The aim was to find the pressure at which the lattice parameter a of Hf5NbCN5 (P3m1) reached 3.1999 Å, within 0.0030 Å. Each run was a PET-OMat-S calculation in UPET 0.3.1. Runs were possible only at 0, 4, 8 and 16 GPa.

At 16 GPa, the first result was 3.1581 Å. At this point the result was too low. It is known that pressure usually shortens the lattice parameters, so the search moved to 4 GPa. This gave 3.2005 Å. With 3.2005 Å at 4 GPa, the target was met and the search stopped after two runs. Interpolated between the runs, the setting for exactly 3.1999 Å was about 4.17 GPa.